Protocol: selecting one of the crystals that contain gallium by its elastic constant C11

Aim: a crystal among 10 crystals that contain gallium with an elastic constant C11 of 135.92 GPa, within 4.00 GPa. Method: PBE in GPAW 26.7.0, one candidate at a time. The table below lists the volume per atom of each candidate, taken from earlier calculations.

| candidate | volume per atom (Å³) |
|---|---|
| GaRu (CsCl type) | 13.9 |
| Ga2CdTe4 (I-4) | 33.5 |
| LiGa2Ru (Heusler) | 14.0 |
| BaAlGa (P-6m2) | 30.5 |
| AlGaSbAs (P3m1) | 26.7 |
| AlGa2Sb3 (I-4m2) | 30.0 |
| Ga2AsP (R3m) | 22.6 |
| LiMg2Ga (Heusler) | 18.7 |
| Al2GaSb2As (I-4m2) | 27.7 |
| GaTlTe2 (I4/mcm) | 32.1 |

Among crystals that contain gallium, a larger volume per atom has mostly gone with a lower elastic constant C11 in earlier results. I let this guide my choice. For the first candidate, AlGa2Sb3, the result is 91.36 GPa. With the result below the target, I go to a smaller volume per atom and calculate AlGaSbAs (26.7 Å³). It gives 104.55 GPa. The linear estimate points to a volume per atom of about 18.9 Å³. I take LiMg2Ga, whose volume per atom of 18.7 Å³ is nearest among the remaining ones, and get 51.35 GPa. The result for LiMg2Ga went against the expected direction, so the volume per atom is not all that matters. I carry on with the search. Since the result falls short of the target, I choose GaRu, with a smaller volume per atom of 13.9 Å³. It yields 298.38 GPa. Since the result exceeds the target, I choose LiGa2Ru, with a larger volume per atom of 14.0 Å³. It yields 138.61 GPa. That matches the target of 135.92 GPa within the tolerance, and I stop after five runs.